Crystals that contain lutetium: selection by mean nearest-neighbour distance

Among 14 crystals that contain lutetium, a crystal is sought whose mean nearest-neighbour distance is 2.618 Å, within 0.040 Å. Each candidate is calculated in turn with PBE, using VASP.

For all candidates the mean atomic mass is known in advance, as listed here.

```
candidate	structure	mean atomic mass (u)
LaLuO3	R-3c	72.38
Lu2CdS4	spinel	84.37
LiLuO2	R-3m	53.48
LuSe	rock salt	126.97
Lu2TaNbO8	P2	62.65
Lu2VCrO6	P4/mmm	54.89
Lu2SO2	P-3m1	82.80
LuNiC2	Amm2	64.42
LuMnCoO4	R3m	50.41
LaLuNb2O8	I-4	52.31
LuCo2	cubic Laves	97.61
LuAuSn	half-Heusler	163.55
K3LuI6	Fm-3m	105.37
LuMg2B6	Cmmm	32.05
```

Earlier results for crystals that contain lutetium show that those with a higher mean atomic mass mostly have a larger mean nearest-neighbour distance. This guides the choice of candidates. The first candidate is K3LuI6, whose mean nearest-neighbour distance comes out as 3.303 Å. As the value is above the target, LuMnCoO4 is tried next, having a lower mean atomic mass (50.41 u). It yields 1.985 Å. The last two results, joined by a straight line, point to a mean atomic mass near 76.81 u. The closest remaining candidate, LaLuO3 (72.38 u), gives 2.225 Å. A straight line through the last two results puts the target at a mean atomic mass of about 108.36 u. Of the candidates left, LuCo2 comes nearest (97.61 u), and it gives 2.645 Å. With the target at 2.618 Å, this result is close enough, and the search concludes with this crystal.